Which of the crystals that contain silicon has the wanted density

We search 9 crystals that contain silicon for one with a density of 5.0 g/cm³, within 0.1 g/cm³. Each candidate is calculated separately with PBE in VASP 6.6.1.

Each candidate's mean atomic mass is given here:

<table>
<tr><th>candidate</th><th>mean atomic mass (u)</th></tr>
<tr><td>TiSi2 (Fddd)</td><td>34.7</td></tr>
<tr><td>Mo3Si4 (P4/mmm)</td><td>57.2</td></tr>
<tr><td>MgSi2N (R-3m)</td><td>23.6</td></tr>
<tr><td>Nb2Si2O (I4/mmm)</td><td>51.6</td></tr>
<tr><td>MoSi5 (R-3m)</td><td>39.4</td></tr>
<tr><td>HfWSi3 (P6/mmm)</td><td>89.3</td></tr>
<tr><td>Si4P (Im-3m)</td><td>28.7</td></tr>
<tr><td>Si3Br2 (P4/mbm)</td><td>48.8</td></tr>
<tr><td>Si5Cl (P6/mmm)</td><td>29.3</td></tr>
</table>

Earlier results show a trend for crystals that contain silicon. A higher mean atomic mass usually comes with a higher density. We choose candidates with this in mind.

For Si3Br2, the first candidate, the density is 3.3 g/cm³. This is too low, so we pick a crystal with a higher mean atomic mass: HfWSi3, at 89.3 u. It gives 6.4 g/cm³. Since the result is too high, the next candidate has a lower mean atomic mass: Mo3Si4, at 57.2 u, giving 5.0 g/cm³. That matches 5.0 g/cm³. The search ends after three runs.